Among 14 crystals of space group R3m that contain nitrogen, is there one whose effective electron mass comes to 0.645 mₑ, within 0.100 mₑ? The effective electron mass of each candidate is worked out in turn, using PBE in VASP. Previous calculations supply the band gap of all the candidates, gathered in the table below.

<table>
<tr><th>candidate</th><th>band gap (eV)</th></tr>
<tr><td>Sc2AlIn2N5</td><td>1.75</td></tr>
<tr><td>Ga3InN4</td><td>0.45</td></tr>
<tr><td>Sc2GaInN4</td><td>1.22</td></tr>
<tr><td>Y3Sc3InN7</td><td>0.40</td></tr>
<tr><td>Y2Sc2InN5</td><td>0.62</td></tr>
<tr><td>ScB4N5</td><td>1.31</td></tr>
<tr><td>SiGe4SnN8</td><td>1.40</td></tr>
<tr><td>Al2GaB2N5</td><td>2.88</td></tr>
<tr><td>ZnSiN2</td><td>0.58</td></tr>
<tr><td>KNO3</td><td>2.97</td></tr>
<tr><td>ScBN2</td><td>2.53</td></tr>
<tr><td>BaSrCa2N2Cl2</td><td>1.51</td></tr>
<tr><td>Ga4InN5</td><td>0.52</td></tr>
<tr><td>Al4InN5</td><td>1.27</td></tr>
</table>

The choice is guided by what earlier results show for crystals of space group R3m that contain nitrogen: those with a larger band gap mostly also have a larger effective electron mass.

For SiGe4SnN8, the first crystal calculated, the effective electron mass is 0.243 mₑ.

Since the value is below the target, a crystal with a larger band gap comes next. Sc2AlIn2N5, whose band gap is 1.75 eV, yields 0.592 mₑ.

This is the crystal being sought, so the search ends here.